**Search among sheets that contain tellurium for a target ionisation energy**

The question was which of 8 sheets that contain tellurium came to an ionisation energy of 4.77 eV, within 0.03 eV. Candidates were calculated one after the other with vdW-DF-cx in SIESTA 5.4.2. The table below records the band gap of the candidates, taken from earlier calculations.

```
candidate	form	band gap (eV)
MoTeSe	4 layers	0.5
Bi2TeSe2	parallel, Se over Se	1.0
MoTe2	single layer	1.1
GeBi2Te4	2 layers	0.7
GaTe	single layer	1.6
InTe	single layer	1.7
MnBi2Te4	2 layers	0.7
GeSnSb4Te8	single layer	0.6
```

Earlier results for sheets that contain tellurium showed that those with a larger band gap mostly had a higher ionisation energy. This guided the choice of candidates.

The first crystal calculated was GeBi2Te4, with a result of 4.85 eV. Since the value was too high, the next candidate needed a smaller band gap. GeSnSb4Te8, at 0.6 eV, was run and gave 4.75 eV. Its result lay within the tolerance, so this was the crystal looked for. The search ended after two runs.